Candidates from crystals with the rock-salt structure with a required lattice parameter a

This search goes through 10 crystals with the rock-salt structure to find one with a lattice parameter a of 4.914 Å within 0.060 Å. The calculations use PBE in VASP, one crystal at a time.

The mean atomic mass of each candidate is already known and is listed in the following table.

| candidate | mean atomic mass (u) |
|---|---|
| BaNd | 141 |
| BeIr | 101 |
| CaRu | 71 |
| YW | 136 |
| NiO | 37 |
| AuW | 190 |
| FeO | 36 |
| BeSn | 64 |
| AlGa | 48 |
| AgAs | 91 |

For crystals with the rock-salt structure, previous results indicate that the lattice parameter a is mostly larger where the mean atomic mass is higher. This trend is used to choose candidates.

1. The first candidate is NiO, and its lattice parameter a comes out as 4.218 Å.
2. That is below the target, so we choose CaRu, whose mean atomic mass of 71 u is higher. It gives 5.674 Å.
3. From a linear estimate through the last two results, the target lies near a mean atomic mass of 53 u. The closest remaining candidate is AlGa, at 48 u, which gives 5.378 Å.

According to the search rule and the results of the three runs made so far, the wanted mean atomic mass lies between 37 u and 48 u. None of the crystals not yet tried lies in that range. The search therefore ends without a match, the closest result being that of AlGa at 5.378 Å.